## Tuning NbC (rock salt) to a set Drude plasma energy through the biaxial strain in the (111) plane

Target: a Drude plasma energy of 7.456 eV for NbC (rock salt), within 0.010 eV. The biaxial strain in the (111) plane is varied. Runs use PBEsol in the unnamed code. Runs are available only at -0.8, 0, +0.8 and +1.6 %.

The search starts at 0 %. The result is 7.572 eV. That is too high. One run does not show which way to go. A second run is made at +0.8 %. It gives 7.513 eV.

The last two runs, joined by a straight line, point to about +1.57 %. The closest available setting is +1.6 %, which gives 7.462 eV. This is within the tolerance. The search ends.